A volume per atom of 11.2 Å³, within 0.4 Å³, is wanted from one of 15 crystals of space group R-3. Calculations with r2SCAN in GPAW 26.7.0 test the candidates one after another. As a guide, here is the known mean atomic mass of every candidate.

```
candidate,mean atomic mass (u)
MgGeO3,29
MgNi4S6,41
W6Mo,171
LiAsF6,24
MgTiO3,24
LiPF6,19
Ge,73
In6WO12,56
BaSnB2O6,37
LiNbO3,30
LiBiF6,41
CsAsF6,40
LiSbF6,30
Si3Ge,39
MnZnC2O6,24
```

In crystals of space group R-3, a higher mean atomic mass tends to come with a larger volume per atom. Earlier results show this, and it steers the next pick.

The first candidate is LiBiF6. Its volume per atom comes out as 13.3 Å³. The value is too high. Next comes LiPF6, whose mean atomic mass is lower, at 19 u. It gives 10.7 Å³. This lies below the target. We move to a higher mean atomic mass and pick LiAsF6 (24 u). It gives 11.6 Å³. This is the crystal we looked for.